Using SevenNet-0 in SevenNet 0.13.0, we look for the pressure that brings the lattice parameter a of Al4SbAs3 (R3m) to 3.980 Å, within 0.007 Å. The runs are restricted to 0, 2, 4 and 8 GPa. No other settings can be used.

A first calculation at 0 GPa yields 4.122 Å. The current value is too high. It is known that pressure usually shortens the lattice parameters, so 4 GPa is the sensible next step. The run at 4 GPa gives 4.043 Å. Drawing a straight line through the last two results puts the target at roughly 7.2 GPa. We therefore run at 8 GPa, the closest setting available, and get 3.982 Å. The result lies within the tolerance, which ends the search after three runs.